A search over biaxial strain in the (100) plane for a target strain normal to the plane of Fe2CoPd5 (P4/mmm)

We determine the biaxial strain in the (100) plane for which the strain normal to the plane of Fe2CoPd5 (P4/mmm) equals 1.660 % within 0.200 %, and we do so by running EAM calculations in LAMMPS. Only the settings -1.5, -0.75, +0.75 and +1.5 % are open to us for calculations.

We start at +0.75 % and obtain -0.736 %. The current value is too low, and a crystal that is stretched in a plane usually gets thinner across it. The next setting is therefore -0.75 %. It returns 0.800 %. A linear estimate from the last two points puts the target at about -1.59 %. The closest setting available is -1.5 %, and it yields 1.662 %. The search stops here, with three runs in total, because this value matches 1.660 % closely enough.